Which of the 8 arsenic-doped crystals reaches a maximum gap near the Fermi level of 0.357 eV, within 0.010 eV? We answer this by calculating candidates one at a time with PBE+D3(BJ) in the unnamed plane-wave code. Previous calculations supply the change in volume per atom of each candidate. They are summarised in the following table.

| candidate | crystal structure | defect | change in volume (%) |
|---|---|---|---|
| InSbTe2S | R3m | As-doped, cell of 35 atoms | -1.42 |
| MoSeS | R3m | As-doped, −3% biaxial strain in the (0001) plane, cell of 36 atoms | -1.51 |
| ZrHfS4 | P2/m | As-doped, +2% biaxial strain in the (100) plane, cell of 24 atoms | -1.32 |
| W4SeS7 | P3m1 | As-doped, cell of 48 atoms | -0.30 |
| W3MoS8 | Pmm2 | As-doped, cell of 24 atoms | -0.22 |
| Mo2TeSe3 | P3m1 | As-doped, −1.5% biaxial strain in the (0001) plane, cell of 54 atoms | -0.77 |
| ScSbTeSe2 | R3m | As-doped, cell of 35 atoms | -2.00 |
| W2SeS3 | P3m1 | As-doped, cell of 24 atoms | 0.00 |

Within arsenic-doped crystals, earlier results link a larger change in volume per atom to a larger maximum gap near the Fermi level in most cases. This relation shapes the choice of candidates.

For the first candidate, As-doped ZrHfS4, the result is 0.433 eV. Since the value is too high, we picked As-doped MoSeS, which has a smaller change in volume per atom of -1.51 %. The result is 0.605 eV. Here the rule of thumb fails. As-doped MoSeS moves away from the target, so more than the change in volume per atom matters. Since the value is too high, we picked As-doped ScSbTeSe2, which has a smaller change in volume per atom of -2.00 %. The result is 0.352 eV. The result lies close enough to 0.357 eV, which makes this crystal the one we wanted. The search ended after three runs.